Among 11 crystals that contain gallium, we looked for a longitudinal speed of sound of 4.84 km/s to within 0.09 km/s, calculating one candidate at a time with PET-MAD-S 1.6 in UPET.

From earlier calculations we had the following values of volume per atom for the candidates.

| candidate | structure | volume per atom (Å³) |
|---|---|---|
| Ga2In4As3N3 | Cm | 19.512 |
| Ga2InBi2P | P3m1 | 29.934 |
| Al2Ga2SbAs3 | Pmm2 | 24.356 |
| Ga2InB2As5 | I-4m2 | 19.766 |
| ScAl2GaN4 | R3m | 9.293 |
| GaAlP2 | Pmn2_1 | 20.435 |
| Al2GaInP4 | Pm | 21.692 |
| Ga4InSb3P2 | Imm2 | 26.244 |
| Ga2InAsN2 | P3m1 | 16.245 |
| Ga3SbPN | P3m1 | 19.641 |
| KMg2GaS4 | I-42m | 23.390 |

Earlier results had shown that, for crystals that contain gallium, the volume per atom and longitudinal speed of sound mostly move in opposite directions, a larger volume per atom going with a lower longitudinal speed of sound. This informed the choice.

A first calculation for KMg2GaS4 gave 5.03 km/s. The value was above the target. We moved to a larger volume per atom and took Ga4InSb3P2 (26.244 Å³), which gave 4.39 km/s. A straight line through the last two results put the target at a volume per atom of about 24.237 Å³. The nearest remaining candidate was Al2Ga2SbAs3 (24.356 Å³), which gave 4.92 km/s. It was within the tolerance, so this crystal was the one sought and the search stopped.